Task: find the biaxial strain in the (0001) plane that gives YScGaN3 (P3m1) a phonon-limited electron mobility at 300 K of 345.18 cm²/(V s), within 3.00 cm²/(V s). The answer comes from PBEsol calculations done in Quantum ESPRESSO. For the mobility, the bands were fitted to HSE06 in VASP, and the electron–phonon couplings come from a GGA in Quantum ESPRESSO. The search is limited to the settings -2.25, -1.5, -0.75 and 0 %, since runs are possible there and nowhere else.

A first run at -2.25 % gives 356.00 cm²/(V s). The first run used a setting at one end of the range, and its result was too high. Only settings on one side of it remain. The next run uses -0.75 % and gives 328.96 cm²/(V s). A linear estimate from the last two runs points to about -1.65 %. The closest setting on offer is -1.5 %. It gives 346.27 cm²/(V s). That lies within the tolerance around the target of 345.18 cm²/(V s). The search stops here.